### Screening crystals of four elements by mean nearest-neighbour distance

The task is to find, among 11 crystals of four elements, a crystal with a mean nearest-neighbour distance of 2.143 Å, to within 0.020 Å. Each candidate is calculated separately with AM05 in VASP.

The mean atomic mass needs no new calculation. Its values for all candidates are:

| candidate | structure | mean atomic mass (u) |
|---|---|---|
| InCuAgRu | Pmmm | 97 |
| Cs2CuAuO2 | C2/m | 93 |
| CdHgAsCl | P3m1 | 106 |
| Hf3VWC5 | R3m | 83 |
| CsLiSO | P3m1 | 47 |
| ZrSi2Ge2C | P3m1 | 51 |
| SrAl2GaAs | P3m1 | 57 |
| K2VAgSe4 | Fddd | 69 |
| CdSn2Te2Se | P3m1 | 114 |
| Al3BP2N2 | P-4m2 | 23 |
| CaZnPI | R3m | 66 |

For crystals of four elements, earlier results link a higher mean atomic mass to a larger mean nearest-neighbour distance in most cases. The choice of candidates follows this rule. Starting with InCuAgRu, we get 2.712 Å. We need a lower value and therefore a lower mean atomic mass. The next candidate, CsLiSO (47 u), yields 2.150 Å. This crystal meets the target of 2.143 Å, and the search stops here.